### Looking through crystals that contain gallium for the right Grüneisen parameter

Among 13 crystals that contain gallium, we looked for a crystal whose Grüneisen parameter came to 0.694, to within 0.050, running PBEsol in VASP for one candidate at a time. From earlier calculations we already had the shear modulus of each candidate, listed below.

<table>
<tr><th>candidate</th><th>shear modulus (GPa)</th></tr>
<tr><td>VGaO4 (Cmcm)</td><td>58</td></tr>
<tr><td>GaAlN2 (P3m1)</td><td>113</td></tr>
<tr><td>AlGa2Cu3O6 (C2/m)</td><td>68</td></tr>
<tr><td>Ga2S3 (Cc)</td><td>25</td></tr>
<tr><td>AlGa2AsP2 (I-4m2)</td><td>47</td></tr>
<tr><td>GaMo3 (Pm-3n)</td><td>128</td></tr>
<tr><td>SrGa2H2 (P-3m1)</td><td>47</td></tr>
<tr><td>Ga3P2N (I-4m2)</td><td>61</td></tr>
<tr><td>GaAgSe2 (I-42d)</td><td>19</td></tr>
<tr><td>Al2GaSb2P (Cm)</td><td>34</td></tr>
<tr><td>Al2GaSb3 (P3m1)</td><td>30</td></tr>
<tr><td>TaGa3 (I4/mmm)</td><td>87</td></tr>
<tr><td>Ga2InSbAs2 (I-4m2)</td><td>32</td></tr>
</table>

Earlier results for crystals that contain gallium showed that those with a higher shear modulus mostly had a larger Grüneisen parameter. We used that to guide the choice.

We picked Al2GaSb2P to start with, and it came out at 0.495. That was too low, so the next crystal had a higher shear modulus. It was AlGa2AsP2, with 47 GPa, and it gave 0.643. It was too low, so we went for a crystal with a higher shear modulus. That was VGaO4, at 58 GPa, and it came out at 0.719. That matched 0.694, which made this the crystal we had been after.